Calculations with vdW-DF-cx, performed in SIESTA, are used to locate the biaxial strain in the (110) plane at which CoPt3 (Cu3Au type) has a volume per atom of 14.58 Å³, within 0.03 Å³. Calculations are available only at the following settings: -1, 0, +1 and +2 %.

The search begins at 0 %, where the result is 14.24 Å³. It is well established that stretching a crystal usually gives it more volume. As the current result was too low, the setting +2 % was the sensible next choice, and it returned 14.59 Å³. That meets the target: at +2 %, the value is 14.59 Å³, and the search ends after two runs. An interpolation between the calculated points places the exact value of 14.58 Å³ near +1.94 %.